**Search over share of Si replaced by Sn for a chosen volume per atom of SiC (zinc blende)**

This search looks for the share of Si replaced by Sn at which the volume per atom of SiC (zinc blende) equals 15.74 Å³ within 0.30 Å³. Each run is a MACE-MPA-0+D3(BJ) calculation in MACE. Calculations can be run at 0, 25, 50, 75 and 100 %, but not at values in between or beyond these.

The run at 0 % comes first and gives 10.33 Å³.
Because the first run, at the end of the range, gave a value that was too low, I could only move in one direction. I chose 25 % and obtained 11.50 Å³.
The last step went the right way but not far enough, so I run further on at 50 %. It gives 12.98 Å³.
A linear estimate from the last two runs puts the target near 97 %, so I run at 100 %, the closest setting available. It gives 15.75 Å³.
With that, the target is met and no further runs are needed.